**A screen of crystals of space group Pm by effective electron mass**

Which of 14 crystals of space group Pm had an effective electron mass of 0.180 mₑ, within 0.020 mₑ? The effective electron mass was calculated for one candidate at a time with PBEsol in VASP 6.6.1.

The band gap of the candidates had been calculated before, and the values appear in the table below.

| candidate | band gap (eV) |
|---|---|
| Mg2ZnCdS3O | 1.221 |
| Mg4ZnCdO6 | 2.408 |
| Al5GaSbAs5 | 0.719 |
| Hf2SiSnO8 | 2.743 |
| Mg2Ge5SnO8 | 1.027 |
| MgGa2In2CdO8 | 1.222 |
| Al3GaInAs5 | 0.753 |
| YInO3 | 1.956 |
| Mg2BeCd2HgS6 | 1.580 |
| LaLuSc2O6 | 3.293 |
| Li4H8Br3ClO4 | 4.547 |
| MgZn3Se4 | 1.446 |
| Mg7CdTe2Se2S4 | 1.557 |
| AgAu3Hg4Te4I4 | 0.434 |

Earlier results for crystals of space group Pm showed that those with a larger band gap mostly had a larger effective electron mass, and this guided the choice.

The first candidate was Hf2SiSnO8, with an effective electron mass of 0.432 mₑ.

Too high, and the search moved to a smaller band gap, choosing Mg2BeCd2HgS6 (1.580 eV), which gave 0.194 mₑ.

The match was close enough to 0.180 mₑ, and the search among the crystals ended with this one.